Among 12 films with (11-20) faces, we look for one whose ionisation energy is 4.68 eV, allowing 0.06 eV. Each candidate's ionisation energy is calculated in turn using PBE in PySCF 2.15.1. From earlier calculations, the band gap of each candidate is already known, and the values are listed below.

```
candidate,crystal structure,film,band gap (eV)
AlGaAsN(11-20),P3m1,3.6 Å,2.23
GaInSbAs(11-20),P3m1,4.4 Å,1.49
Pb3Te2Se(11-20),P-3m1,9.1 Å,0.92
Cd2SeS(11-20),P3m1,4.3 Å,2.33
CdSnTeSe(11-20),R3m,4.3 Å,1.82
SiGe2Pb(11-20),R3m,4.2 Å,0.44
AlGaSbAs(11-20),P3m1,4.2 Å,1.65
SnGeSiC(11-20),P3m1,3.8 Å,0.73
AlInP2(11-20),R3m,4.1 Å,2.16
AlInBiSb(11-20),R3m,9.2 Å,0.67
In2SbP(11-20),–,"9 Å, Sb at the surface",0.86
InAs(11-20),wurtzite,4.4 Å,1.83
```

Since earlier results for films with (11-20) faces show that a larger band gap mostly comes with a higher ionisation energy, we choose the next candidate with this in mind.

The search starts with AlInBiSb(11-20), for which the result is 4.46 eV. The value is too low. A larger band gap should help, so we take Pb3Te2Se(11-20), whose band gap is 0.92 eV, and obtain 4.55 eV. A linear estimate based on the last two results gives a band gap of about 1.28 eV, and GaInSbAs(11-20), with 1.49 eV, is closest among the remaining candidates. Its result is 5.13 eV. After three runs, the search stops without finding the crystal it was meant to find. The rule behind the search and the values obtained so far place the wanted band gap between 0.92 eV and 1.49 eV, but no remaining candidate has a band gap in that range. Of the crystals computed, Pb3Te2Se(11-20) came closest, with 4.55 eV.